At which strain along [1-100] under uniaxial stress does the band gap of WSeS (P-3m1) reach 0.656 eV, within 0.010 eV? PBE+D3(BJ) calculations in VASP 6.6.1 answer this. Calculations are available only at -1.2, 0, +1.2 and +2.4 %.

At 0 %, the starting point, the result is 0.858 eV. This is too high, and one run does not show which way to go, so a second run is made at -1.2 %. It gives 0.889 eV. Wrong direction: the next run is at +1.2 %, on the other side, giving 0.754 eV. A linear estimate through the last two points gives about +2.9 %, so the next run is at +2.4 %. It yields 0.656 eV. With 0.656 eV at +2.4 %, the result is within tolerance, and the search ends after four runs.